**Finding the biaxial strain in the (001) plane that gives AlB2PN2 (I-4m2) a target elastic constant C44**

The question addressed here is what biaxial strain in the (001) plane gives AlB2PN2 (I-4m2) an elastic constant C44 of 180.42 GPa, to within 1.00 GPa. Each step is a calculation with PBEsol, carried out in Quantum ESPRESSO. The available settings are limited to -2.4, -1.2, 0, +1.2 and +2.4 %.

At -2.4 %, the starting point, the result is 205.71 GPa.

The first run used a setting at one end of the available range, and its value was too high. Only settings on one side therefore remain, and the next is 0 %, which gives 198.68 GPa.

The direction was correct but the step too short. A run at +1.2 % returns 191.86 GPa.

A straight line through the last two runs reaches the target at about +3.2 %. The nearest available setting is +2.4 %, which gives 180.06 GPa.

That lies close enough to 180.42 GPa, and the search stops after four runs.